**Screening crystals that contain oxygen for a chosen density**

The target is a density of 5.691 g/cm³, within 0.200 g/cm³. The candidates are 17 crystals that contain oxygen. Each run uses PBEsol in VASP 6.6.1 on one candidate.

The mean atomic mass is known for all candidates. The table lists it.

```
candidate,structure,mean atomic mass (u)
GaNO4,I-4,25
MgZnGe2O4,P3m1,37
Zr3Hf3O2,P321,105
Sr3HfTi2O9,P4/mmm,45
Ce3ZrO8,C2/m,53
TiSbO3,P4mm,44
HfSnSO,P3m1,86
Nb6Si2CO3,C2,56
Ca2AlBiO6,Fm-3m,41
Zn3CdSn2O8,Pm,48
Ba3Ta2PbO9,P6_3/mmc,75
KLaSiCO6,Pmn2_1,31
SiGe2SnO8,Immm,35
Sr3Ru2O7,I4/mmm,48
RuPbTeO3,Amm2,81
KNaTeO3,P3,40
AlSbO4,P6_3mc,35
```

For crystals that contain oxygen, earlier results link mean atomic mass and density. A higher value of one mostly comes with a higher value of the other. The choice of candidates follows this.

1. The first run is for KNaTeO3. It gives 3.800 g/cm³.
2. This is below the target. The next crystal is Nb6Si2CO3, whose mean atomic mass of 56 u is higher. It gives 7.324 g/cm³.
3. This result is too high. A crystal with a lower mean atomic mass is therefore next. This is Ca2AlBiO6, with a mean atomic mass of 41 u. It gives 5.681 g/cm³.

The target of 5.691 g/cm³ is reached within the tolerance. This crystal is the answer, found after three runs.